**Controlling the change in volume per atom of NiPtSi (half-Heusler) through the pressure**

The question is at which pressure the change in volume per atom of NiPtSi (half-Heusler) reaches -7.2 %, within 0.3 %. Calculations with AM05 in SIESTA provide the answer. Only the settings 5, 10, 15 and 20 GPa can be examined, as the runs are restricted to these values.

A first run at 20 GPa produces -7.9 %. With the first run placed at one end of the range of settings and its result too low, the remaining candidates all lay on one side, and the following run, at 10 GPa, gave -4.5 %. Between 10 GPa and 20 GPa the value passes through the target, so 15 GPa is chosen next. It gives -6.3 %. Between 15 GPa and 20 GPa, two adjacent settings among those available, the result passes through the target of -7.2 % without either one falling within the tolerance. Of these, 20 GPa is closer, at -7.9 %, and linear interpolation suggests the target would be met at about 17.8 GPa.